Out of 11 crystals that contain bismuth, one with an elastic constant C11 of 260.64 GPa is wanted, within 7.00 GPa. The elastic constant C11 of each candidate is calculated separately, with PET-OMat-S in UPET.

Earlier calculations give the volume per atom of each candidate, as listed below.

```json
[
  {"candidate": "Mn2NiAuBi2 (R3m)", "volume per atom (Å³)": 21.431},
  {"candidate": "In3Bi (Fm-3m)", "volume per atom (Å³)": 29.253},
  {"candidate": "Co2BiP (P-6m2)", "volume per atom (Å³)": 15.595},
  {"candidate": "Sc2FeBiO6 (R3)", "volume per atom (Å³)": 12.520},
  {"candidate": "In2CoNiBi2 (R3m)", "volume per atom (Å³)": 22.076},
  {"candidate": "YPtBi (half-Heusler)", "volume per atom (Å³)": 25.588},
  {"candidate": "LaNdBi2 (R-3m)", "volume per atom (Å³)": 35.773},
  {"candidate": "Mn6SnBi (P-6m2)", "volume per atom (Å³)": 13.831},
  {"candidate": "ScFe2BiO6 (R3)", "volume per atom (Å³)": 12.098},
  {"candidate": "InGe2BiP4 (I-4)", "volume per atom (Å³)": 24.663},
  {"candidate": "Ag2Au3Bi (R32)", "volume per atom (Å³)": 19.929}
]
```

The selection is guided by a trend seen in earlier results for crystals that contain bismuth: a larger volume per atom mostly comes with a lower elastic constant C11.

1. Starting with YPtBi, the calculated elastic constant C11 is 130.59 GPa.
2. This is too low, so the next candidate has a smaller volume per atom: Sc2FeBiO6, whose volume per atom is 12.520 Å³. It gives 260.31 GPa.

The result lies within the tolerance, which makes this the crystal the search set out to find.